For HfWO4 (Pc), the task is to tune the biaxial strain in the (010) plane until the volume per atom is 11.20 Å³ to within 0.02 Å³. The calculations were done with PBE in VASP. For reference, the setup only allows runs at -1.6, -0.8, 0, +0.8 and +1.6 %.

I started at 0 % and got 11.14 Å³. The current value is too low, and stretching a crystal usually gives it more volume. That makes +1.6 % the sensible next step. It gave 11.34 Å³. Going by a straight line through the previous two points, the target should be near +0.48 %. At +0.8 %, the nearest setting on offer, the result is 11.24 Å³. No setting hits the target here. 0 % and +0.8 % are neighbours, and 11.20 Å³ lies between their results, but neither lands within the tolerance. The closest is +0.8 %, with 11.24 Å³. A straight line between the two results reaches 11.20 Å³ at about +0.48 %.